Identifying a crystal with a specified Young's modulus among crystals of two elements

The question is which of 9 crystals of two elements has a Young's modulus within 10 GPa of 327 GPa. PET-OMAD-S calculations in UPET are done for one candidate at a time.

For each candidate, the volume per atom is already known from earlier calculations and is shown in the table.

| candidate | structure | volume per atom (Å³) |
|---|---|---|
| W3Si | Pm-3n | 14.724 |
| Sr2Hg | I4/mmm | 37.085 |
| CaPd5 | P6/mmm | 17.496 |
| CrSi2 | P6_422 | 11.597 |
| GeC | zinc blende | 11.886 |
| RbCl | CsCl type | 29.356 |
| Ba2Hg | I4/mmm | 42.478 |
| Pd8Mo | I4/mmm | 14.514 |
| Li3Bi | Fm-3m | 18.384 |

For crystals of two elements, earlier results indicate that the Young's modulus is mostly lower when the volume per atom is larger. This rule guided the next choice.

The search begins with Li3Bi, which gives 47 GPa.

Too low a value calls for a smaller volume per atom. The next candidate, CrSi2 with 11.597 Å³, gives 345 GPa.

A straight line through the last two results puts the target at a volume per atom of about 12.007 Å³. Of the crystals left, GeC comes nearest, at 11.886 Å³, and gives 335 GPa.

Since the result agrees with 327 GPa, this crystal is the one that was looked for.